Calculations with rigid-ion Morse in LAMMPS 22 Jul 2025 are used to find the share of Mg replaced by Zn that gives MgO (rock salt) a lattice parameter a of 4.2219 Å, with a tolerance of 0.0030 Å. Runs are available at 0, 25, 50 and 75 % and at no intermediate or further settings.

The first calculation is done at 0 % and gives 4.2402 Å. With the first run at the edge of the range giving too high a value, the search could only move in one direction. 25 % was therefore used next and gave 4.2223 Å. This is within the tolerance, so the search ends after two runs.